A crystal with an effective electron mass of 1.966 mₑ within 0.070 mₑ is sought among 10 crystals of four elements. The calculations, performed one candidate at a time, employ PBE in VASP. The crystal structures were relaxed beforehand with r2SCAN. For each candidate, the band gap has been determined in earlier calculations. These values are collected below.

```
candidate           band gap (eV)
YScInN3 (I4mm)                0.7
BaSr2Hf3O9 (P-3m1)            3.7
Ba3Hf2TiO9 (P-3m1)            2.6
CsInMoS4 (F-43m)              1.0
MgCdSnO3 (Pmm2)               0.6
Zn2GeSnN4 (Pc)                0.9
GeSnTeSe (R3m)                0.4
Sr2VInO6 (Fm-3m)              1.6
MgCd3HgSe5 (Cm)               0.5
Sr2HfTiO6 (Amm2)              2.5
```

Within crystals of four elements, a larger band gap has mostly been found together with a larger effective electron mass in previous results, and this observation informs which candidate is examined next.

The initial candidate, CsInMoS4, returns an effective electron mass of 0.956 mₑ.

This result is too low, so a crystal with a larger band gap is chosen next: Sr2HfTiO6, with a band gap of 2.5 eV. It gives 1.924 mₑ.

Its result meets the target of 1.966 mₑ, so this is the crystal that was looked for.